### Films with (001) faces: search by density of states near the Fermi level

We search 10 films with (001) faces for one with a density of states near the Fermi level of 0.85 states/eV per atom, within 0.03 states/eV per atom, and calculate each candidate in turn with PBEsol in Quantum ESPRESSO 7.5.

The table below lists the mean nearest-neighbour distance of each candidate from earlier calculations.

```
candidate,crystal structure,film,mean nearest-neighbour distance (Å)
ZrTi4N5(001),Immm,15.2 Å,2.063
RhRu(001),C2/m,8.2 Å,2.580
MoO2(001),P4_2/mnm,6.7 Å,1.913
HfN(001),rock salt,13.5 Å,2.198
Nb2Ag(001),–,"10 Å, Ag at the surface",2.827
Zr2HfN3(001),I4/mmm,13.6 Å,2.213
Rh3Te4(001),C2/m,5.9 Å,2.596
TiTa2C3(001),Immm,14.0 Å,2.156
Cd4HgO5(001),I4/m,4.7 Å,2.331
PdSe2(001),Pa-3,12.5 Å,2.459
```

We choose candidates using a trend from earlier results for films with (001) faces: where the mean nearest-neighbour distance is larger, the density of states near the Fermi level is mostly higher.

Our first calculation, for Nb2Ag(001), yields 1.04 states/eV per atom. We need a lower result, so we take Rh3Te4(001), with a smaller mean nearest-neighbour distance of 2.596 Å. The calculation gives 0.87 states/eV per atom. This crystal meets the target of 0.85 states/eV per atom, so the search ends after two runs.